Which of 14 crystals of space group P-3m1 that contain sulfur has a density of 4.872 g/cm³, within 0.100 g/cm³? We calculate the density with MACE-MPA-0+D3(BJ) in MACE 0.3.16, one candidate at a time. Each candidate comes with a known mean atomic mass, shown in this table.

```
candidate,mean atomic mass (u)
Mo2SeS3,61
ZrTiS4,45
ZrHf2S6,71
ZrSn2S6,58
Al2SeS,41
HfSn4S10,65
Sn3Se4S2,82
Mg2In2Te2S3,70
GaInS2,62
ZrHf4Ti3S16,61
BeS,21
WSeS,98
ZrSn4S10,59
Cd3SeS2,80
```

Earlier results for crystals of space group P-3m1 that contain sulfur show that those with a higher mean atomic mass mostly have a higher density. We use this to guide the choice.

1. We start with ZrSn4S10. Its density is 4.452 g/cm³.
2. That is too low, so the next candidate should have a higher mean atomic mass: HfSn4S10, with 65 u. It gives 4.896 g/cm³.

The result is within the tolerance, and this crystal is the one the search was after.